## Search among crystals that contain oxygen for a given band gap

One candidate at a time, SCAN calculations in GPAW 26.7.0 give the band gap of 12 crystals that contain oxygen, until one reaches 7.283 eV within 0.300 eV. The crystal structures were relaxed beforehand with r2SCAN+rVV10.

The table lists the known mean atomic mass of every candidate.

| candidate | mean atomic mass (u) |
|---|---|
| LaNbPb2O6 (Pmm2) | 74 |
| CO2 (Pbcn) | 15 |
| Si3SnO6 (R3) | 30 |
| Ge3SnO6 (R3) | 43 |
| SnO (rock salt) | 67 |
| ScNbPb2O6 (Pmm2) | 65 |
| GeSnO2 (P4mm) | 56 |
| SnPb3O6 (R3) | 84 |
| CO2 (Pa-3) | 15 |
| CO2 (Cmce) | 15 |
| SnO (Cmce) | 67 |
| NbPb2BiO6 (Pmm2) | 81 |

The choice is guided by earlier results for crystals that contain oxygen: where the mean atomic mass is higher, the band gap is mostly smaller.

1. First, SnO (Cmce) is calculated: 1.595 eV.
2. The result is too low. Next is CO2 (Pbcn), whose mean atomic mass is lower (15 u), giving 7.324 eV.

This lies within tolerance, so this crystal is the one sought.